Target: a maximum zone-centre phonon frequency without LO shift of 671.0 cm⁻¹, within 20.0 cm⁻¹, among 16 crystals that contain niobium. Candidates are run one by one with r2SCAN in the unnamed plane-wave code. For each candidate, the mean nearest-neighbour distance from earlier calculations is as follows.

| candidate | structure | mean nearest-neighbour distance (Å) |
|---|---|---|
| NbAl5 | P-3m1 | 2.803 |
| NbAlC2 | P-6m2 | 2.181 |
| ZrNb3N4 | P-6m2 | 2.213 |
| HfTi2NbN4 | P-6m2 | 2.165 |
| NbMo3 | Immm | 2.742 |
| NbVC2 | P-6m2 | 2.076 |
| TiNbMo2 | Heusler | 2.759 |
| TiNbGe | P3m1 | 2.733 |
| Ba2ZrNbO6 | Fm-3m | 2.224 |
| ZrNbN2 | P-6m2 | 2.232 |
| SrNbO3 | cubic perovskite | 2.186 |
| ScNbC2 | R-3m | 2.253 |
| Nb2W3 | I4/mmm | 2.769 |
| NbAl5 | P6_322 | 2.791 |
| Nb2Mo3 | R-3m | 2.747 |
| NbSiC2 | R3m | 1.960 |

Earlier results for crystals that contain niobium show that those with a larger mean nearest-neighbour distance mostly have a lower maximum zone-centre phonon frequency without LO shift. This guides the choice here.

1. Calculated first, NbMo3 has a maximum zone-centre phonon frequency without LO shift of 267.6 cm⁻¹.
2. The result falls short, so the search moves to a smaller mean nearest-neighbour distance: NbVC2 (2.076 Å) yields 754.8 cm⁻¹.
3. The last two results, on a straight line, call for a mean nearest-neighbour distance near 2.191 Å. SrNbO3 comes closest with 2.186 Å and gives 608.0 cm⁻¹.
4. A straight line through the last two results puts the target at a mean nearest-neighbour distance of about 2.139 Å. Of those left, HfTi2NbN4 comes nearest (2.165 Å) and gives 682.0 cm⁻¹.

The match to 671.0 cm⁻¹ identifies this crystal as the one sought. Four runs were made in all.